Objective: find the strain along [001] under uniaxial stress at which the uniaxial stress of K2MgHfO4 (C2/m) reaches -3.08 GPa within 0.30 GPa. Each run is a PET-OMat-S calculation in UPET. Runs are available only at the following settings: -2, -1, +1 and +2 %.

The initial calculation at +2 % yields 2.73 GPa. Because more stretching needs more tensile stress, and the value obtained so far is too high, the search moves to -1 %. This run gives -1.40 GPa. A straight line through the two most recent results crosses the target at approximately -2.2 %. Calculated at -2 %: -2.96 GPa. The result agrees with the target of -3.08 GPa within the tolerance. The search is complete after three runs.